## Searching among crystals that contain calcium for a chosen transverse speed of sound

We search 14 crystals that contain calcium for one with a transverse speed of sound of 1.93 km/s, give or take 0.08 km/s, running SevenNet-0 in SevenNet 0.13.0 for one candidate at a time.

For guidance we list the known mean atomic mass of each candidate:

\begin{tabular}{lrr}
\hline
candidate & structure & mean atomic mass (u) \\
\hline
CaHfO2F2 & R3m & 48.09 \\
CaNbO3 & cubic perovskite & 36.20 \\
CaMg7O2F12 & Pm & 21.37 \\
CaRuO3 & Cmcm & 37.83 \\
CaCu2Se2 & P-3m1 & 65.02 \\
CaAgAs & P-62m & 74.29 \\
SrCaTa2O6 & Amm2 & 58.56 \\
CaMg2CdTe4 & Cm & 88.94 \\
CaMgTe4 & P2\_1/c & 95.80 \\
CaZn6CdS8 & P-42m & 50.08 \\
SrCaCr2O4 & I4/mmm & 36.96 \\
CaPbB4C4 & I422 & 33.86 \\
CaMg2CdO4 & Cm & 33.14 \\
CaZr4O8 & R-3m & 41.00 \\
\hline
\end{tabular}

Earlier results for crystals that contain calcium show that those with a higher mean atomic mass mostly have a lower transverse speed of sound. This guides the choice of candidates. We begin the search at SrCaTa2O6, which yields 2.60 km/s. Above target, so a higher mean atomic mass is next: CaAgAs (74.29 u) gives 1.94 km/s. The result meets the target of 1.93 km/s, so this crystal is the answer.